Among 10 crystals of four elements, one with a maximum zone-centre phonon frequency without LO shift of 705 cm⁻¹ within 10 cm⁻¹ is sought. Each candidate is calculated separately using SevenNet-0 in SevenNet. The following table gives the known mean atomic mass of every candidate.

| candidate | structure | mean atomic mass (u) |
|---|---|---|
| Ca2ZrTaO6 | P4/mmm | 45 |
| GaIn3Sb2As2 | P3m1 | 101 |
| CuSeCN | P6_3mc | 42 |
| Cd2Ge2N3Cl3 | R3 | 52 |
| Ni2PdRuSi4 | Pm | 55 |
| Sr2RuPbO6 | P4/mmm | 58 |
| Ba2InAgO4 | P4/mmm | 70 |
| La2ZrCuS6 | Fm-3m | 62 |
| Sr2Ca2As2O | Imm2 | 60 |
| CoNi2RuSi8 | R3m | 42 |

The choice was guided by earlier results for crystals of four elements, in which a higher mean atomic mass mostly comes with a lower maximum zone-centre phonon frequency without LO shift.

For the first candidate, Sr2RuPbO6, the result is 662 cm⁻¹. The result is too low, so a crystal with a lower mean atomic mass is chosen next: Ni2PdRuSi4, with 55 u. It gives 367 cm⁻¹. The result for Ni2PdRuSi4 moved away from the target, against the rule of thumb. The mean atomic mass therefore does not determine the result alone. Because the result is too low, CuSeCN is calculated next, as its mean atomic mass of 42 u is lower. It gives 2146 cm⁻¹. A straight line through the last two results puts the target at a mean atomic mass of about 53 u. Of the crystals left, Cd2Ge2N3Cl3 comes nearest, at 52 u, and gives 709 cm⁻¹. The result matches the target of 705 cm⁻¹, so this is the crystal sought. The search took four runs.